# Worked example: searching sheets that contain selenium for a given electron affinity

Using GPAW 26.7.0 and r2SCAN, the electron affinity of 15 sheets that contain selenium is calculated candidate by candidate until one reaches 3.7 eV within 0.1 eV. Before these calculations, all structures were relaxed with a different method, PBE. Before starting, we collect the band gap of each candidate from earlier calculations in a table.

| candidate | band gap (eV) |
|---|---|
| Hf2TiSe2S4 | 0.6 |
| MoSe2 | 1.5 |
| Hf3SeS5 | 1.4 |
| HfTiSe4 | 0.2 |
| Hf6TeSeS10 | 1.0 |
| Zr2TiSe2S4 | 0.7 |
| GeSe2 | 0.2 |
| Bi2Te2Se | 1.1 |
| HfSeS | 1.1 |
| MnPtSe4 | 0.5 |
| ZrPtSe4 | 0.4 |
| ZrSe2 | 0.8 |
| In2TeSe | 1.7 |
| Sb2Se3 | 0.8 |
| Ga3TeSe2 | 2.2 |

For sheets that contain selenium, a larger band gap mostly goes with a smaller electron affinity, as earlier results show. We use this to choose. To start, we take MnPtSe4, which gives 5.1 eV. To bring the result down, the search picks a crystal with a larger band gap: MoSe2 (1.5 eV). It gives 4.0 eV. From a linear estimate, the target corresponds to a band gap near 1.8 eV. The closest remaining crystal is In2TeSe, at 1.7 eV, and its result is 3.8 eV. With this crystal the search ends after three runs.